**Finding the biaxial strain in the (0001) plane that gives CaAlSi (P-6m2) a wanted maximum zone-centre phonon frequency without LO shift**

At which biaxial strain in the (0001) plane does the maximum zone-centre phonon frequency without LO shift of CaAlSi (P-6m2) reach 433 cm⁻¹, within 2 cm⁻¹? We answer this with PBE calculations in SIESTA. The choice is limited to 0, +0.5, +1 and +1.5 %, the only settings at which runs can be made.

Start with 0 %: the result is 449 cm⁻¹. The first result, taken at an end of the range, was too high. That leaves settings on one side only, so we go on with +0.5 %, which yields 439 cm⁻¹.

From the last two runs, a linear estimate puts the target at about +0.80 %. At +1 %, the nearest available setting, the result is 428 cm⁻¹. Neither +0.5 % nor +1 % lands within the tolerance, although their results lie on either side of 433 cm⁻¹. Of the two, +1 % comes closest, with 428 cm⁻¹. Linear interpolation suggests the target would be met at about +0.77 %.